**Finding the thickness of a film with (001) faces that gives CaO (rock salt) a chosen band gap**

The task is to find the thickness of a film with (001) faces at which CaO (rock salt) has a band gap of 3.323 eV, give or take 0.009 eV. We use PBEsol in FLEUR MaX-R8.1 and try one setting after another. Only 7.2, 9.6, 11.9 and 14.3 Å are available as settings for the runs, and any answer must be chosen from among them.

The first run is made at 7.2 Å and gives a value of 3.147 eV. Since the first run sat at the edge of the available settings and its value was too low, all remaining candidates lie on one side. Of these, 11.9 Å comes next, and it gives 3.299 eV. Since the direction was right but the distance too small, the next run is at 14.3 Å, which yields 3.328 eV. This is close enough to 3.323 eV to count as a match, so no further runs are needed. In total we made three runs.